**Finding the biaxial strain in the (0001) plane that gives GaInAsP (R3m) a target volume per atom**

Target: a volume per atom of 23.873 Å³ ± 0.090 Å³ for GaInAsP (R3m). The setting varied is biaxial strain in the (0001) plane, and each run is a PET-MAD-S 1.6 calculation in UPET. The available settings are limited to -2.4, -1.2, 0, +1.2 and +2.4 %.

Starting at 0 %, the value obtained is 24.272 Å³. The value so far is too high. Since stretching a crystal usually gives it more volume, the next run used −2.4 %, which gave 23.418 Å³. The last two runs, joined by a straight line, point to about −1.1 %. Taking the nearest available setting, −1.2 %, gives 23.841 Å³. This is within the tolerance of the target, so the search ends here.